This memo tracks a search: for TaNb3N4 (P3m1), what pressure brings the lattice parameter c to 11.123 Å within 0.002 Å? Each run uses LDA in VASP 6.6.1. The choice is restricted to the settings we can actually run, which are 0, 3, 6 and 9 GPa.

First up is 0 GPa, giving 11.137 Å. So far the result is too high. We know that pressure usually shortens the lattice parameters, so that points to 3 GPa as the next setting. It gives 11.122 Å.

That is inside the tolerance, so the search stops here after two runs. For the record, an interpolation between runs puts exactly 11.123 Å at about 2.80 GPa.